# Screening of crystals that contain zinc for a target formation energy

Among 12 crystals that contain zinc, a crystal with a formation energy of -0.6308 eV/atom within 0.0300 eV/atom is sought. The formation energy is calculated for one candidate at a time, with PET-OMAD-S+D3(BJ) in UPET. The mean atomic mass is already known for each candidate and is listed below.

<table>
<tr><th>candidate</th><th>structure</th><th>mean atomic mass (u)</th></tr>
<tr><td>MgZn2CdS4</td><td>Pm</td><td>49</td></tr>
<tr><td>ZnSiS3</td><td>Cc</td><td>38</td></tr>
<tr><td>ZnGeAs2</td><td>I-42d</td><td>72</td></tr>
<tr><td>MgZn2Si3N6</td><td>Cm</td><td>27</td></tr>
<tr><td>Mg2ZnCl6</td><td>C2/m</td><td>36</td></tr>
<tr><td>Zn4SiGeSn2N8</td><td>P1</td><td>44</td></tr>
<tr><td>Zn4TeSe2S</td><td>Pmm2</td><td>72</td></tr>
<tr><td>Zn2BeSeS2</td><td>I-4m2</td><td>47</td></tr>
<tr><td>ZnCd3Se4</td><td>Pc</td><td>90</td></tr>
<tr><td>ZnSiN2</td><td>P3m1</td><td>30</td></tr>
<tr><td>Zn6TeSe3S2</td><td>C2</td><td>68</td></tr>
<tr><td>Zn4PbTe5</td><td>R3m</td><td>111</td></tr>
</table>

Earlier results for crystals that contain zinc show that those with a higher mean atomic mass mostly have a higher formation energy. For crystals that contain zinc, this is used to guide the choice.

The search starts with Zn2BeSeS2, which gives -0.8413 eV/atom. As the last value lies below the target, Zn6TeSe3S2, with a higher mean atomic mass of 68 u, follows. It yields -0.6286 eV/atom. This result is close enough to -0.6308 eV/atom, and the crystal is taken as the one sought. In total, two runs were made.